## Setting the density of Cu2Sb (P4/nmm) through adjustment of the biaxial strain in the (001) plane

For Cu2Sb (P4/nmm), the biaxial strain in the (001) plane is sought at which the density equals 8.20 g/cm³ within 0.01 g/cm³. The search uses PBE as implemented in VASP. It should be borne in mind that the workflow permits runs at -1.5, -0.75, 0, +0.75 and +1.5 % alone.

Starting at 0 % yields 8.27 g/cm³. The value so far is too high. Since stretching a crystal usually lowers its density, the next setting lies on the side this indicates, and +1.5 % gives 8.13 g/cm³. The last two points, joined by a straight line, meet the target at around +0.75 %. Taking the nearest available setting, +0.75 %, the result is 8.20 g/cm³. With this the target of 8.20 g/cm³ is met to within tolerance, and no further runs are needed.